## HfCoW (Fmmm): finding the biaxial strain in the (100) plane that gives a chosen mean nearest-neighbour distance

For HfCoW (Fmmm) I wanted the biaxial strain in the (100) plane at which the mean nearest-neighbour distance reaches 2.5443 Å, within 0.0004 Å. I searched for it with PBEsol calculations in GPAW. The settings are limited to -1.5, -0.75, 0, +0.75 and +1.5 %, so any run has to use one of them.

The first run, at 0 %, gave 2.5480 Å. The value so far is too high. Since stretching a crystal usually moves its atoms apart, I moved to -1.5 %, which gave 2.5440 Å. Since this lies within the tolerance, no further runs were needed. The search took two runs in total.